Here's the question. At what biaxial strain in its plane does the mean nearest-neighbour distance of V2SeS3 (single layer) reach 2.42 Å, within 0.01 Å? We answer it with SevenNet-l3i5 calculations in SevenNet. The choices are 0, +1, +2 and +4 %. Those are the only settings we can run.

Start with 0 %. It comes out at 2.38 Å. Right now we are too low. Here is the physics: stretching a crystal usually moves its atoms apart. That points to +1 %. The result is 2.39 Å. Draw a straight line through the last two runs. It hits the target at about +4.0 %. The nearest setting we can use is +4 %. There we get 2.42 Å. Close enough to 2.42 Å. We can stop.